The task was to find the pressure that brought the lattice parameter a of Au (fcc) to 3.9698 Å, within 0.0050 Å. Each run was an EAM calculation done in LAMMPS. We could only run calculations at 0, 4, 8 and 16 GPa, so we limited the search to these settings.

We began with a run at 0 GPa, which gave 4.0688 Å. We were too high at this stage. Since pressure usually shortens the lattice parameters, we moved to 4 GPa, on the side that should correct this. That run gave 4.0397 Å. Using a linear estimate from the last two runs, we expected the target at about 13.6 GPa. The run at 16 GPa, the nearest available setting, gave 3.9683 Å. This was within the tolerance, so the search stopped here.